Which of the indium-doped crystals has the required change in volume per atom

This search goes through 10 indium-doped crystals one at a time, calculating the change in volume per atom with r2SCAN+D3(BJ)-ATM in the unnamed plane-wave code, until one reaches 0.6 % within 0.1 %. Earlier calculations give the distance to the site's neighbours of each candidate:

```
candidate	crystal structure	defect	mean distance to neighbours (Å)
SrCu2SiS4	I-42m	In-doped, cell of 32 atoms	2.410
Zn3Ga2Se6	R3	In-doped, cell of 33 atoms	2.690
SrHg	CsCl type	In-doped, cell of 32 atoms	3.450
CdSnO3	R-3	In-doped, cell of 40 atoms	2.237
Ag2HgSiS4	I-42m	In-doped, cell of 32 atoms	2.614
ZnCu2GeS4	Pmn2_1	In-doped, cell of 32 atoms	2.444
Li2CdGeSe4	I-42m	In-doped, cell of 40 atoms	2.637
ZnGeO3	R3c	In-doped, cell of 40 atoms	2.069
Mg5ZnO6	Amm2	In-doped, cell of 48 atoms	2.144
MgSiO3	Cmcm	In-doped, cell of 60 atoms	2.074
```

Earlier results for indium-doped crystals suggest that the change in volume per atom is mostly smaller where the distance to the site's neighbours is larger, and the search uses this as a guide.

1. For In-doped SrCu2SiS4, the first candidate, the change in volume per atom is 2.0 %.
2. The result is above the target, so we moved to In-doped Zn3Ga2Se6, whose distance to the site's neighbours is larger at 2.690 Å. It gives 2.4 %.
3. In-doped Zn3Ga2Se6 does not follow the rule of thumb: its result lies further from the target, so the distance to the site's neighbours alone is not enough. We continued. To bring the result down, we take a crystal with a larger distance to the site's neighbours, namely In-doped SrHg at 3.450 Å. Its result is 0.6 %.

This is the crystal sought, so the search ends here.